The question here is at which pressure the density of MgSn5O6 (Cm) reaches 7.44 g/cm³, within 0.08 g/cm³. We answer it with r2SCAN+D3(BJ) calculations in VASP 6.6.1. Only the settings 0, 5, 10 and 20 GPa were available for the runs.

The initial setting is 0 GPa, and it gives 5.82 g/cm³. Because pressure raises the density, a result that is too low tells us which side of the range to try next. We therefore choose 10 GPa and obtain 6.84 g/cm³. Drawing a straight line through the two most recent points gives roughly 15.9 GPa for the target. The closest setting we can use is 20 GPa, and it yields 7.43 g/cm³. This is within the tolerance of the target, so the search ends here.